Among 11 crystals that contain iron, which one has a density of 6.4 g/cm³? The tolerance is 0.2 g/cm³. Candidates are calculated one after another with PBEsol in GPAW.

The known mean atomic mass of each candidate is given in the following table.

| candidate | structure | mean atomic mass (u) |
|---|---|---|
| VMn2FeO6 | P4/mmm | 31 |
| FeSi2 | P4/mmm | 37 |
| Fe2Co3Pd3 | P-4m2 | 76 |
| FeSe4 | C2/m | 74 |
| BaFe2As2 | I4/mmm | 80 |
| CaFe2AsP | I4mm | 52 |
| Fe3ReN | Pm-3m | 74 |
| ScHfFe4 | F-43m | 74 |
| Fe2Ni2O | Cmmm | 49 |
| FeCo2NiB4 | Amm2 | 34 |
| Fe3NiP4 | Pm | 44 |

Earlier results for crystals that contain iron show that those with a higher mean atomic mass mostly have a higher density. This trend guides the choice of candidates. The first candidate is Fe2Co3Pd3. Its density comes out as 10.1 g/cm³. The value is above the target. The next candidate needs a lower mean atomic mass. FeSi2 has 37 u and gives 5.0 g/cm³. A straight line through the last two results puts the target at a mean atomic mass of about 48 u. Of the crystals left, Fe2Ni2O comes nearest with 49 u, and it gives 7.7 g/cm³. From a linear estimate through the last two points, the target lies at a mean atomic mass of about 43 u. Fe3NiP4, at 44 u, comes closest and returns 6.5 g/cm³. The tolerance is met by this crystal. The search took four runs in total.